# Finding the share of Si replaced by Al that gives Si2GeC (P-4m2) a chosen lattice parameter c

Using VASP with r2SCAN, we search for the share of Si replaced by Al at which Si2GeC (P-4m2) reaches a lattice parameter c of 10.1520 Å, within 0.0300 Å. Calculations are available only at the following settings: 0, 6.25, 12.5 and 25 %.

Our starting point is 0 %, which gives 9.9351 Å. Since the first run already sat at one end of the range of settings and its value was too low, the remaining candidates all lie on one side of it. Of these, 12.5 % comes next, and it gives 10.1608 Å. This is within the tolerance of the target, so the search ends here.